The question is at which pressure the volume per atom of Ti2Al5Co (P4/mmm) comes to 14.52 Å³, within 0.03 Å³. It is settled by PET-OMat-S calculations run in UPET. The settings open to us are limited to 0, 1.5, 3 and 4.5 GPa.

A first calculation at 0 GPa yields 14.89 Å³. Next run: 1.5 GPa, chosen because the value is too high and pressure lowers the volume per atom. It gives 14.70 Å³. Following a straight line through the last two runs, about 2.9 GPa should hit the target. At 3 GPa, the nearest setting available, the result is 14.52 Å³. Close enough to 14.52 Å³, and the search stops here.

Runs described so far, listed in the order made:

```
pressure (GPa)  volume per atom (Å³)
0                              14.89
1.5                            14.70
3                              14.52
```